## Matching a prescribed elastic constant C12 within a set of crystals of space group P-3m1

Using UPET with PET-OMat-S, elastic constant C12 is calculated candidate by candidate to find which of 15 crystals of space group P-3m1 reaches 146.7 GPa within 4.0 GPa. The table below lists the mean nearest-neighbour distance of each candidate, known from earlier calculations.

```
candidate,mean nearest-neighbour distance (Å)
Zr2CrCN2,2.22
Al2GaAs3,2.66
ZnPb2TeSe2,2.97
VCo2Si6,2.33
VCrBi2,2.85
Al6Co2Ni,2.44
Nb4Cr2C3,2.11
Gd2O3,2.33
Y2O3,2.28
VWN2,2.11
CaV2As2,2.59
Ni3Pd,2.52
In2Cu9Sn,2.72
CoCu2Au3Sn6,2.67
Hf3Al2W3C4,2.29
```

The choice of candidates relies on a trend from earlier results for crystals of space group P-3m1: a larger mean nearest-neighbour distance mostly goes with a lower elastic constant C12.

First in line is VCrBi2, with an elastic constant C12 of 60.2 GPa. A smaller mean nearest-neighbour distance is needed, and VCo2Si6 (2.33 Å) is calculated next, returning 124.9 GPa. Next is Y2O3, whose mean nearest-neighbour distance of 2.28 Å is smaller. Its result is 138.9 GPa. Since the value is too low, Zr2CrCN2 is tried next, having a smaller mean nearest-neighbour distance of 2.22 Å. It yields 148.7 GPa. Matching the target of 146.7 GPa, this crystal is the one sought, found after four runs.